# Search over strain along [100] under uniaxial stress for a set uniaxial stress of Pt3Ru5 (Pmm2)

The question is which strain along [100] under uniaxial stress brings the uniaxial stress of Pt3Ru5 (Pmm2) to 3.63 GPa, within 0.70 GPa. Calculations with PBE in the unnamed plane-wave code answer it. Runs are possible only at -2, -1, +1 and +2 %.

At −1 %, the first result is −3.72 GPa. The value so far is too low. It is known that more stretching needs more tensile stress. This points to +2 %. The run there gave 5.81 GPa. A straight line through the last two results points to roughly +1.3 %. The next run uses +1 %, the nearest setting. It yields 3.16 GPa. The target is met at +1 %, with 3.16 GPa. In total, three runs were needed.